### Finding a match in electron affinity among films with (010) faces

Here's a search through 11 films with (010) faces for an electron affinity of 4.68 eV (tolerance 0.10 eV). Each electron affinity is a PBE calculation in CP2K 2026.2, done one candidate at a time. The structures themselves come from an earlier relaxation with PBEsol, not with the method used here.

For each candidate, the band gap is already available from earlier calculations:

```json
[
  {"candidate": "Cs2HfS3(010)", "crystal structure": "P2_1/m", "film": "7.7 Å", "band gap (eV)": 2.57},
  {"candidate": "TaAlO4(010)", "crystal structure": "C2/c", "film": "10.0 Å", "band gap (eV)": 3.21},
  {"candidate": "Si2Ge3C(010)", "crystal structure": "Cm", "film": "3.6 Å", "band gap (eV)": 0.76},
  {"candidate": "BaCSNCl(010)", "crystal structure": "P2_1/m", "film": "6.9 Å", "band gap (eV)": 3.78},
  {"candidate": "SiGe3Sn2(010)", "crystal structure": "Cm", "film": "4.2 Å, H-capped", "band gap (eV)": 1.83},
  {"candidate": "AlGa3As2P2(010)", "crystal structure": "Cm", "film": "9.8 Å", "band gap (eV)": 0.86},
  {"candidate": "CaH2(010)", "crystal structure": "Pnma", "film": "3.5 Å", "band gap (eV)": 3.36},
  {"candidate": "Ge2N2O(010)", "crystal structure": "Cmc2_1", "film": "5.8 Å", "band gap (eV)": 1.70},
  {"candidate": "Li2TaNbO6(010)", "crystal structure": "Amm2", "film": "9.8 Å", "band gap (eV)": 3.09},
  {"candidate": "Pt2GeCO2(010)", "crystal structure": "Pc", "film": "10.8 Å", "band gap (eV)": 0.52},
  {"candidate": "GeSnN2(010)", "crystal structure": "Ima2", "film": "3.8 Å", "band gap (eV)": 0.88}
]
```

Looking at earlier results for films with (010) faces, those with a larger band gap tend to have a smaller electron affinity. I used that to pick candidates.

The first calculation is for Pt2GeCO2(010). It gives 5.64 eV.

That's above the target. Next is Ge2N2O(010), whose band gap is larger at 1.70 eV, and it gives 4.65 eV.

This crystal fits 4.68 eV, which means the search is over after two runs.